## Finding the strain along [111] under uniaxial stress that gives BaPtP (P2_13) a chosen uniaxial stress

This section searches for the strain along [111] under uniaxial stress that gives BaPtP (P2_13) a uniaxial stress of 1.5 GPa, within 0.3 GPa, using PET-OMAD-S in UPET 0.3.1. Calculations are available only at the following settings: -3, -1.5, +1.5 and +3 %.

We start at −1.5 % and obtain −1.5 GPa. The current value is too low. Since more stretching needs more tensile stress, the next setting has to lie on the side that corrects this, which is +3 %. It gives 2.4 GPa.

Fitting a straight line to the last two runs places the target at about +2.0 %. We take +1.5 %, the nearest available setting, which yields 1.5 GPa. This meets the target within the tolerance, and the search is complete after three runs.